For YNbO4 (I-4m2), at which pressure does the mean nearest-neighbour distance come to 1.9744 Å within 0.0020 Å? This is settled by PET-MAD-S 1.6+D3(BJ) calculations in UPET 0.3.1. We can run at 0, 4, 8 and 12 GPa and at no other settings.

We begin at 0 GPa, which gives 2.0089 Å. Because pressure usually brings the atoms closer together, and the current value is too high, 4 GPa is the setting to try next. It gives 1.9966 Å. By a linear estimate the target sits at about 11.2 GPa, so the next run is at the nearest available setting, 12 GPa. Result: 1.9750 Å. That is within the tolerance of the target, so the search stops here after three runs.

Summary of the runs, in chronological order:

```
pressure (GPa),mean nearest-neighbour distance (Å)
0,2.0089
4,1.9966
12,1.9750
```